## Finding the share of Ti replaced by Nb at which TiC (rock salt) reaches a target bulk modulus

Goal: find the share of Ti replaced by Nb that gives TiC (rock salt) a bulk modulus of 268.0 GPa, to within 3.0 GPa. Method: PBEsol in Quantum ESPRESSO 7.5. Runs are possible only at 0, 25, 50, 75 and 100 %.

The search begins at 25 %, where the value is 284.0 GPa.

Too high. With one point the direction is unclear. A second run at 0 % gives 269.0 GPa. That is close enough to 268.0 GPa. We stop here.